## A search among films that contain phosphorus for a prescribed work function

Calculations with r2SCAN in VASP 6.6.1 are used to identify which of 14 films that contain phosphorus has a work function of 5.9 eV, within 0.1 eV. The candidates are treated one at a time.

The mean nearest-neighbour distance of each candidate is known from earlier calculations and is listed below.

```
candidate      crystal structure    film  mean nearest-neighbour distance (Å)
SrSnP(100)                P4/nmm   8.6 Å                               2.6310
ErP(001)               rock salt   5.6 Å                               2.7587
In2AsP(11-20)               R-3m   5.9 Å                               2.7208
ZrNiP2(100)               P4/nmm   5.4 Å                               2.3673
SrPd2P2(100)              I4/mmm   4.2 Å                               2.4346
Na3P(10-10)             P6_3/mmc   8.5 Å                               2.6940
GaBP2(11-20)                 R3m   5.3 Å                               2.0343
MoP2(010)                 Cmc2_1  22.3 Å                               2.2640
AlP(10-10)             NiAs type  12.4 Å                               2.4789
LuCoCuP2(100)              I-4m2   5.6 Å                               2.3425
GaP(001)               rock salt   5.1 Å                               2.4346
WP(001)                     Pnma  12.5 Å                               2.4499
P3N5(100)                   Imm2   5.2 Å                               1.5634
B3P2N(100)                  Imm2   4.5 Å                               1.6570
```

In earlier results for films that contain phosphorus, the mean nearest-neighbour distance and the work function mostly move in opposite directions: a larger mean nearest-neighbour distance goes with a smaller work function. This is used to select candidates.

The first candidate is LuCoCuP2(100), whose work function comes out as 4.3 eV. This is too low, so a crystal with a smaller mean nearest-neighbour distance is taken next: B3P2N(100), whose mean nearest-neighbour distance is 1.6570 Å. It gives 5.8 eV. This crystal is therefore the one sought, and the search ends.